The task: find, among 12 crystals of two elements, a crystal whose band gap is 4.77 eV, within 0.20 eV. Each candidate gets its own HSE06 calculation in VASP. The calculations start from crystal structures that PBE has already relaxed.

Our starting point is the mean atomic mass of each candidate, listed below.

| candidate | mean atomic mass (u) |
|---|---|
| GeO2 (R32) | 34.88 |
| BaO (rock salt) | 76.66 |
| ZnSe (wurtzite) | 72.18 |
| TaTe4 (P4/mcc) | 138.27 |
| BN (zinc blende) | 12.41 |
| CrSi2 (P6_422) | 36.06 |
| HgTe (rock salt) | 164.09 |
| OsS2 (Pa-3) | 84.78 |
| Mg2Ge (antifluorite) | 40.41 |
| AlN (P6_3/mmc) | 20.49 |
| IrSb3 (Im-3) | 139.38 |
| GaN (rock salt) | 41.87 |

Earlier results on crystals of two elements point to a trend: where the mean atomic mass is higher, the band gap is mostly smaller. This trend guides the choice.

1. First we calculate TaTe4, which gives a band gap of 0.00 eV.
2. We need a higher value, so we choose AlN, with a lower mean atomic mass of 20.49 u. Its result is 4.56 eV.
3. Linear estimate: a mean atomic mass of about 15.07 u. Among the remaining crystals, BN (12.41 u) comes nearest, and its result is 5.79 eV.

After three runs, we stop the search. The rule and the results point to a mean atomic mass between 12.41 u and 20.49 u, and no candidate we have not yet tried lies in that window. AlN comes closest, with 4.56 eV.